The target is an electron affinity of 5.186 eV for ZrS2 (single layer), with a tolerance of 0.008 eV. Runs with r2SCAN in VASP are made at different values of the biaxial strain in its plane until it is met. No settings other than -1.5, -0.75, 0, +0.75 and +1.5 % can be run.

The search begins at 0 %, which yields 5.228 eV. Since the value is too high and one run gives no trend, a further run follows at +1.5 %. It gives 5.153 eV.

Drawing a straight line through the two latest points places the target near +0.84 %. The run is made at +0.75 %, the nearest available setting, and gives 5.190 eV. This result is within the tolerance. No further run is needed.